The task is to find, among 10 films that contain nitrogen, a crystal with an ionisation energy of 5.44 eV, give or take 0.09 eV. Calculations with rSCAN, carried out in VASP 6.6.1, are made for one candidate after another. It should be kept in mind that the geometries come from a prior relaxation with PBE. Each candidate's band gap is available from earlier calculations, and the table that follows sets these values side by side.

| candidate | crystal structure | film | band gap (eV) |
|---|---|---|---|
| Al3PN2(110) | Cmc2_1 | 15.1 Å | 2.82 |
| GaAl3N4(11-20) | P3m1 | 7.9 Å | 2.74 |
| BeSiN2(110) | I-42d | 8.6 Å | 3.15 |
| GaAlN2(11-20) | R3m | 6.3 Å | 2.30 |
| SrMg2N2(11-20) | P-3m1 | 7.3 Å | 0.96 |
| AlGa2P2N(010) | Cm | 7.3 Å | 2.04 |
| Si2GeN4(010) | P2_1/m | 7.5 Å | 1.20 |
| YInN2(100) | P4/nmm | 8.6 Å | 0.15 |
| ZnGeN2(11-20) | R3m | 9.7 Å | 0.41 |
| AlGaPN(11-20) | P3m1 | 7.1 Å | 1.35 |

Earlier results for films that contain nitrogen show that those with a larger band gap mostly have a higher ionisation energy as well. This trend guides the choice of which candidate to try next. Our first calculation is for AlGa2P2N(010), and it returns an ionisation energy of 5.84 eV. Since the value lies above the target, we turn to a crystal with a smaller band gap, namely AlGaPN(11-20) with 1.35 eV, and obtain 5.67 eV. If the last two results are joined by a straight line, the target falls at a band gap of about 0.42 eV. The nearest candidate still available is ZnGeN2(11-20), at 0.41 eV, with a result of 5.61 eV. Because the last value is too high, the next candidate should have a smaller band gap. YInN2(100), at 0.15 eV, is chosen and yields 3.94 eV. At this point the search comes to an end without finding the crystal it was after. Both the guiding rule and the earlier results indicate a band gap between 0.15 eV and 0.41 eV, but among the candidates not yet tried there is none whose band gap lies between these bounds. The closest of the computed values was that of ZnGeN2(11-20), namely 5.61 eV.